Finding a target density among crystals that contain silver

Among 10 crystals that contain silver, the search looks for one with a density of 12.901 g/cm³ (within 0.200 g/cm³). Each candidate is calculated separately with WC in Quantum ESPRESSO 7.5. For every candidate, the mean atomic mass is already known. It is given in the following table.

<table>
<tr><th>candidate</th><th>mean atomic mass (u)</th></tr>
<tr><td>Ag3Au (Cu3Au type)</td><td>130.15</td></tr>
<tr><td>Cs2RbAgF6 (Fm-3m)</td><td>57.31</td></tr>
<tr><td>CuAgPdSb (F-43m)</td><td>99.90</td></tr>
<tr><td>AgAsO3 (R3m)</td><td>46.16</td></tr>
<tr><td>KAgBr2 (P4/mmm)</td><td>76.69</td></tr>
<tr><td>Ag3Sn (P-6m2)</td><td>110.58</td></tr>
<tr><td>TlAgI2 (I4/mcm)</td><td>141.51</td></tr>
<tr><td>Rb2LaAgCl6 (Fm-3m)</td><td>63.04</td></tr>
<tr><td>LiAg (CsCl type)</td><td>57.41</td></tr>
<tr><td>NaAgIBr (R3m)</td><td>84.42</td></tr>
</table>

Earlier results for crystals that contain silver show that those with a higher mean atomic mass mostly have a higher density. This guides the choice of candidates.

1. The first candidate is LiAg, and its density comes out as 6.317 g/cm³.
2. Too low, so the next choice is Ag3Au, whose mean atomic mass is higher (130.15 u). The result is 12.863 g/cm³.

This is the crystal that was looked for, found after two runs.